Calculations with PBEsol in GPAW were used to determine at which strain along [010] under uniaxial stress the volume per atom of W3Si4Ge2 (Fmm2) comes to 13.79 Å³, within 0.02 Å³. Runs are available at -1.2, 0, +1.2 and +2.4 % and at no other settings, which means the setting in question can only be one of these.

The first run, at 0 %, gives 13.92 Å³. It is known that stretching a crystal usually gives it more volume. With the current value too high, this pointed the search toward -1.2 %, and the run there gave 13.80 Å³. This lies within the tolerance, so the search ends here after two runs.